**A beginner's guide to choosing among crystals of space group P6_3mc by density**

Using r2SCAN+D3(BJ)-ATM in the unnamed code, we calculate the density of one candidate at a time, looking among 12 crystals of space group P6_3mc for one that gives 5.7 g/cm³ within 0.2 g/cm³.

Before starting, it helps to list what we already know: the mean atomic mass of every candidate.

| candidate | mean atomic mass (u) |
|---|---|
| GaSe | 74.35 |
| MoN | 54.98 |
| CaGaAsO | 50.18 |
| WSe2 | 113.93 |
| LaAuGe | 136.17 |
| CaInAsO | 61.45 |
| CuS | 47.80 |
| MgS | 28.18 |
| GaS | 50.89 |
| Ga2InP3 | 57.86 |
| NbBiC2 | 81.48 |
| WSeS | 98.29 |

A useful pattern from earlier results: among crystals of space group P6_3mc, a higher mean atomic mass mostly comes with a higher density. We will use this as a guide.

To begin, we take WSeS, which gives 8.4 g/cm³. To bring the value down toward the target, we try CaInAsO, with a lower mean atomic mass of 61.45 u. The result is 4.9 g/cm³. A linear estimate from the last two results suggests a mean atomic mass of about 69.87 u. Among the crystals still left, GaSe is nearest, at 74.35 u. Its result is 5.0 g/cm³. To bring the value up toward the target, we try NbBiC2, with a higher mean atomic mass of 81.48 u. The result is 7.0 g/cm³. The search is now finished, and it has not found the crystal we were after. From the rule behind the search and the values computed so far, the mean atomic mass should fall between 74.35 u and 81.48 u. Checking the remaining candidates shows that none of them is in this range. The nearest result came from GaSe, at 5.0 g/cm³.